At which biaxial strain in the (001) plane does the density of TiNbSi4 (Pmma) reach 5.138 g/cm³, within 0.020 g/cm³? We answer this with PBEsol calculations in Quantum ESPRESSO 7.5. We can run calculations at -4.5, -3, -1.5 and 0 %, and at no other settings.

We start at -1.5 %, which gives 4.997 g/cm³. So far the value is too low. Since stretching a crystal usually lowers its density, the next run moves to the side that this points to, with -3 %, and gives 5.090 g/cm³. The step helped, though not enough. Continuing to -4.5 % gives 5.178 g/cm³. Between -4.5 % and -3 %, which sit next to each other among the available settings, the result crosses the target of 5.138 g/cm³. Neither one falls within the tolerance, though, so the search stops without a match. -4.5 % comes closest with 5.178 g/cm³, and a straight line between the two would hit the target near -3.8 %.